For Ba2TiSnO6 (P4/mmm), we seek the biaxial strain in the (100) plane giving a minimum direct gap of 1.921 eV, with a tolerance of 0.008 eV, from PBE calculations carried out in VASP. Calculations are available only at -2.4, -1.6, -0.8 and 0 %.

Starting at −0.8 %, we obtain 2.036 eV.

This is above the target, and a single run does not show which way to move, so a second run is made at 0 %. It gives 1.918 eV. This value falls within the tolerance, and no further runs are needed.